### Screening crystals of space group P3m1 for a target elastic constant C33

Task: find which of 14 crystals of space group P3m1 has an elastic constant C33 of 105.44 GPa, within 9.00 GPa. The elastic constant C33 is calculated for one candidate at a time, with MACE-MPA-0 in MACE. Mean nearest-neighbour distance for each candidate, known from earlier calculations:

```
candidate    mean nearest-neighbour distance (Å)
AlGa2InSb4                                2.7039
ScAl2InN4                                 1.9818
Zn5PbTe5Se                                2.6779
EuZnCdP2                                  2.6429
NbCo2Cu                                   2.5375
HfWCN                                     2.1979
In3AsP2                                   2.5975
B3SbAsP                                   2.0567
Ga3SbP2                                   2.4192
Al8Bi3Sb3P2                               2.6104
Al7Co4Cu3                                 2.4622
NbRuN2                                    1.9839
Al3CoNiCu                                 2.4688
Zn8Se3S5                                  2.3857
```

For crystals of space group P3m1, earlier results show a trend: those with a larger mean nearest-neighbour distance mostly have a lower elastic constant C33. The search uses this. Zn5PbTe5Se is calculated first and gives 69.41 GPa. The value falls short. A crystal with a smaller mean nearest-neighbour distance should help. In3AsP2, at 2.5975 Å, gives 110.77 GPa. This is the crystal that was looked for. The search ends after two runs.